### Finding the strain along [100] under uniaxial stress for a set density in ZrSnPb2O6 (Pmm2)

Here, PBE calculations in VASP locate the strain along [100] under uniaxial stress that gives ZrSnPb2O6 (Pmm2) a density of 8.22 g/cm³ to within 0.01 g/cm³. Runs are possible at -1.5, -0.75, 0, +0.75 and +1.5 % only.

At 0 %, the first calculation gives 8.17 g/cm³. So far the result is too low, and stretching a crystal usually lowers its density. The next run therefore uses −0.75 % and yields 8.19 g/cm³. The last two runs, joined by a straight line, point to about −1.88 %. The search takes −1.5 %, the nearest available, and obtains 8.22 g/cm³. This meets the target: −1.5 % gives 8.22 g/cm³, after three runs.

For reference, the table lists each run in the order in which it was performed.

```
strain (%)  density (g/cm³)
0                      8.17
−0.75                  8.19
−1.5                   8.22
```